Finding a crystal with a chosen lattice parameter a among crystals of the CsCl type

The task is to find, among 10 crystals of the CsCl type, one with a lattice parameter a of 3.070 Å (within 0.020 Å). Candidates are calculated one by one using HSE06 in VASP 6.6.1. Already known for all candidates is the mean atomic mass, listed below.

```
candidate  mean atomic mass (u)
AlPt                        111
TaPt                        188
AuSn                        158
GaRu                         85
NbPt                        144
AlRu                         64
BaSe                        108
CuAg                         86
CuAu                        130
AgAu                        152
```

In earlier results for crystals of the CsCl type, the lattice parameter a was mostly larger where the mean atomic mass was higher. This helps decide which candidate to try.

First up is NbPt, with a lattice parameter a of 3.221 Å. The result is too high. We move to CuAu, whose mean atomic mass is lower at 130 u, and get 3.091 Å. That is too high, so next is a crystal with a lower mean atomic mass. This is AlPt, at 111 u, and it gives 3.065 Å. This is the crystal we were looking for, so the search stops here.